### Finding the strain along [110] under uniaxial stress at which CdSiP2 (I-42d) has the desired band gap

The aim is to find the strain along [110] under uniaxial stress at which the band gap of CdSiP2 (I-42d) comes to 2.05 eV, within 0.01 eV. Calculations with HSE06 in the unnamed plane-wave code are used for this. Runs can be carried out at the following settings only: -2.4, -1.6, -0.8 and 0 %.

The first run, at 0 %, gives 2.01 eV. The first value, obtained at the extreme setting, falls short of the target. Only one side is left open, and the next run, with −1.6 %, gives 2.08 eV. The last two runs, joined by a straight line, point to about −0.91 %. At −0.8 %, the nearest setting available, the result is 2.05 eV. This value meets the tolerance, and no further runs are needed.